Finding the biaxial strain in the (0001) plane that gives LaYO3 (P-3m1) a chosen density

The aim is to find the biaxial strain in the (0001) plane at which the density of LaYO3 (P-3m1) reaches 6.40 g/cm³, within 0.01 g/cm³. Calculations with LDA in the unnamed plane-wave code answer this. The search is restricted to -1.6, -0.8, 0, +0.8 and +1.6 %, since runs are possible at these settings alone.

The search begins at 0 %, which gives 6.44 g/cm³. The value obtained so far was too high. It is known that stretching a crystal usually lowers its density. The next run therefore used +0.8 %, on the side this points to. It gave 6.40 g/cm³. The target was 6.40 g/cm³, and this result lies within the tolerance. The search therefore ends.